This search looks among 14 crystals that contain lutetium for one with a mean nearest-neighbour distance of 2.936 Å, within 0.050 Å. Candidates are calculated one by one with PET-OMAD-S in UPET.

The mean atomic mass is known for all candidates. It is listed below.

```
candidate           mean atomic mass (u)
LuScAu2Sn2 (P-4m2)                 141.9
LuPO4 (I4_1/amd)                    45.0
LuYIn6 (P4/mmm)                    119.1
Lu2VPO8 (I-4m2)                     46.7
Na3LuY2S6 (C2/m)                    51.2
LuScBiSb (R3m)                     137.7
LuBr2 (fluorite)                   111.6
Lu2O3 (P-3m1)                       79.6
LuInSi2O7 (C2)                      41.6
LuZnAlC2 (P-4m2)                    58.3
LuGaO3 (P6_3/mmc)                   58.5
LuMg2B6 (Cmmm)                      32.0
LuNi2Si2 (I4/mmm)                   69.7
LaLuAl2O6 (P4/mmm)                  46.4
```

We choose candidates using a trend in earlier results for crystals that contain lutetium. In these, the mean nearest-neighbour distance is mostly larger when the mean atomic mass is higher.

We start with LuGaO3, which gives 1.995 Å.

The result is below the target. The next choice is LuYIn6, with a higher mean atomic mass of 119.1 u. It gives 3.198 Å.

A straight line through the last two results puts the target at a mean atomic mass of about 105.9 u. Of the candidates left, LuBr2 comes nearest, with 111.6 u. It gives 2.942 Å.

The result is close enough to the target of 2.936 Å. This crystal is the answer, found after three runs.